## Finding a target electronic permittivity in crystals of 5 elements

This search covers 13 crystals of 5 elements. The target is an electronic permittivity of 2.39, within 0.10, and each candidate gets its own PBE run in VASP 6.6.1. The table lists the band gap of each candidate from earlier calculations.

```
candidate     structure  band gap (eV)
Li2ZrAlBO6          R3m            3.1
K2ZrAlBO6           R3m            3.5
BaSrZrTiO6        F-43m            2.4
BaSrHfTiO6        F-43m            2.4
BaSrHfTiO6         Pmm2            2.5
KNaNbSbO6         F-43m            2.2
BaTeCNCl         P2_1/m            2.7
SrHfTiPbO6        F-43m            2.5
CsBe2BO3F2          R32            5.9
KCaCO3F           P-6m2            4.3
BaNa2MgN2O8         P-3            4.4
BaSr2TiSn2O9      P-3m1            2.5
BaCNClO          P2_1/m            5.4
```

In crystals of 5 elements, a lower electronic permittivity mostly goes with a larger band gap, according to earlier results. This guides the search. The search begins with BaTeCNCl. The result is 3.85. This is too high, so we pick a crystal with a larger band gap: KCaCO3F, at 4.3 eV. It gives 2.39. This crystal fits, and the search is done after two runs.